Which of 13 crystals of space group R32 that contain tin has a density of 16.0 g/cm³, within 0.1 g/cm³? I worked through them one at a time with PBE calculations in GPAW 26.7.0. For each candidate I already had the mean atomic mass, shown in this table.

| candidate | mean atomic mass (u) |
|---|---|
| ZnSnO3 | 46 |
| Au5Sn | 184 |
| SrAl2SnO6 | 36 |
| BaSc2SnO6 | 44 |
| SrSnBi2O6 | 72 |
| Ba3SiGe2Sn3 | 105 |
| MgSnO3 | 38 |
| CdSnO3 | 56 |
| Zn5Sn | 74 |
| SrSc2SnO6 | 39 |
| BaAl2SnO6 | 41 |
| BaSnO3 | 61 |
| SnO2 | 50 |

Among crystals of space group R32 that contain tin, a higher mean atomic mass has mostly gone with a higher density in earlier results. I relied on that when picking candidates. I began with BaAl2SnO6. Its density comes out at 5.9 g/cm³. That is too low. The next candidate has a higher mean atomic mass. It is Au5Sn, at 184 u, and it gives 16.0 g/cm³. This is the one, and the search ends here.